**Tuning the volume per atom of Al7As6P (Imm2) by biaxial strain in the (001) plane**

For Al7As6P (Imm2), the biaxial strain in the (001) plane that gives a volume per atom of 23.37 Å³, within 0.02 Å³, is sought with PET-OMat-S calculations in UPET. Only the settings -1, -0.5, 0, +0.5 and +1 % are available for runs.

A first calculation at 0 % yields 23.14 Å³. So far the result is too low, and stretching a crystal usually gives it more volume. The search therefore moves to +0.5 %: 23.26 Å³. A linear estimate from the last two runs puts the target near +0.96 %. The closest setting, +1 %, yields 23.38 Å³. That is close enough to 23.37 Å³, within tolerance, so no further run is made.